**Finding the pressure that gives Si5SnC6 (C2) a target mean nearest-neighbour distance**

This work finds, by PBEsol calculations with GPAW, the pressure for which the mean nearest-neighbour distance of Si5SnC6 (C2) equals 1.855 Å to within 0.003 Å. We considered exclusively the values 0, 5, 10, 15 and 20 GPa.

The first run, at 0 GPa, gives 1.907 Å.

Physical reasoning sets the next step: pressure usually brings the atoms closer together. As the value is too high, the search continues at 5 GPa and obtains 1.893 Å.

A straight line through the last two runs reaches the target near 18.6 GPa. The nearest available setting, 20 GPa, gives 1.856 Å.

The result agrees with the target of 1.855 Å within the tolerance, and the search is complete.